Here it is shown how the biaxial strain in the (100) plane can be found at which the strain normal to the plane of CaNiGeH (P4/nmm) equals -0.208 % to within 0.050 %. Each run is a calculation with PBEsol in VASP. Calculations can be run only at the following settings: -1, -0.5, +0.5 and +1 %.

The first run is made at -0.5 %, and a value of 0.246 % is obtained. A value that is too high has been obtained. As a crystal that is stretched in a plane usually gets thinner across it, the next run is made at +0.5 %. This run yields -0.235 %. The target is therefore met within the tolerance, and the search ends here after two runs. For exactly -0.208 %, a setting of about +0.444 % would be needed, if the runs are interpolated.